Finding the biaxial strain in the (010) plane that gives NiSb2 (Pnnm) the wanted maximum zone-centre phonon frequency without LO shift

This search concerns NiSb2 (Pnnm). We want the biaxial strain in the (010) plane at which its maximum zone-centre phonon frequency without LO shift is 251 cm⁻¹, within 1 cm⁻¹. All runs use PBEsol in the unnamed plane-wave code. Pick the setting from this list: -1.6, -0.8, 0, +0.8 and +1.6 %. Other values cannot be run.

The first run is at 0 %. It gives 245 cm⁻¹. This is too low. One run does not show which way to go. So we make a second run at +1.6 %. It gives 240 cm⁻¹. A linear estimate from the last two runs gives about -1.92 %. The nearest setting available is -1.6 %. There we get 251 cm⁻¹. This is within the tolerance, so the search ends.